**Dependence of the transverse strain of Ti3W4 (Fmmm) on strain along [001] under uniaxial stress**

Target: a transverse strain of -0.35 % for Ti3W4 (Fmmm), to within 0.04 %. Variable: strain along [001] under uniaxial stress. Calculations: PET-MAD-S 1.6, UPET. Calculations are available only at -1.6, -0.8, +0.8 and +1.6 %.

Run 1: +1.6 %, result -0.43 %. It is known that a crystal that is stretched in one direction usually shrinks across it. As the value so far is too low, the search continued with -0.8 %. The result was 0.21 %.

Since the results at -0.8 % and +1.6 % bracket the target, +0.8 % is tried next and gives -0.21 %. Between the adjacent settings +0.8 % and +1.6 % the result passes the target -0.35 %, but neither value is within the tolerance. The nearest result belongs to +1.6 % and is -0.43 %. Interpolating linearly, the target would be reached at about +1.31 %.